# Locating the pressure at which LiAg3H4F8 (R-3m) attains a given band gap

Using VASP with PBEsol, we determine the pressure at which the band gap of LiAg3H4F8 (R-3m) comes to 1.63 eV, allowing a tolerance of 0.01 eV. Runs are limited to 0, 1.5, 3 and 6 GPa, and no intermediate settings are available.

The initial calculation at 0 GPa yields 1.74 eV. At the extreme setting used first, the value was too high. Settings on one side are therefore the only ones left, and 3 GPa was tried next. It gave 1.67 eV. The last two results define a straight line that meets the target at about 4.7 GPa. At 6 GPa, the nearest setting available, the value is 1.63 eV. The deviation from the target is now within the tolerance. In all, three runs were made.